## Screening crystals of space group P3m1 that contain tin for a target density

Calculations with PBEsol in SIESTA 5.4.2, one candidate at a time, look for a density of 5.15 g/cm³ within 0.20 g/cm³ among 14 crystals of space group P3m1 that contain tin. The candidates with their known mean atomic mass:

| candidate | mean atomic mass (u) |
|---|---|
| MgSnPbTe3 | 122.17 |
| SiSn3O8 | 42.68 |
| TaSnPbC | 129.72 |
| TiSnPbC | 96.45 |
| Ge7Sn | 78.39 |
| Sn2PbTe2Se | 129.80 |
| AgAuPdSn2 | 129.74 |
| InAu2SnSb | 149.85 |
| VSnPbC | 97.22 |
| Cu2AgSn | 88.42 |
| InAgAuSn | 134.59 |
| MgSnPbS3 | 74.40 |
| InAuPtSn | 156.40 |
| CuAuPdSn2 | 120.87 |

In earlier results for crystals of space group P3m1 that contain tin, mean atomic masses and densities mostly rise together: a higher mean atomic mass usually means a higher density. This guides the choice.

First candidate: TaSnPbC, 10.18 g/cm³. The value is above the target, so the next candidate has a lower mean atomic mass. This is Ge7Sn (78.39 u), which gives 5.24 g/cm³. Close enough to 5.15 g/cm³, so this is the crystal sought.